Which biaxial strain in the (10-10) plane gives La2O3 (P-3m1) the wanted maximum zone-centre phonon frequency without LO shift

We search for the biaxial strain in the (10-10) plane that brings the maximum zone-centre phonon frequency without LO shift of La2O3 (P-3m1) to 457 cm⁻¹, with a tolerance of 1 cm⁻¹. Each run uses PET-MAD-S 1.6 in UPET. The calculations can be set up for the following settings and no others: -2.4, -1.2, 0, +1.2 and +2.4 %.

At 0 %, the first calculation yields 444 cm⁻¹.

Since the value is too low and the direction is unknown, we try +1.2 %. This gives 438 cm⁻¹.

A straight line through the last two runs reaches the target at about −2.6 %. The nearest available setting is −2.4 %, which gives 458 cm⁻¹.

This meets the target of 457 cm⁻¹ within the tolerance, and the search stops.

The table below lists all runs described above, in the order in which they were made.

```json
[
  {"strain (%)": 0, "max. phonon at Γ, no LO shift (cm⁻¹)": 444},
  {"strain (%)": 1.2, "max. phonon at Γ, no LO shift (cm⁻¹)": 438},
  {"strain (%)": -2.4, "max. phonon at Γ, no LO shift (cm⁻¹)": 458}
]
```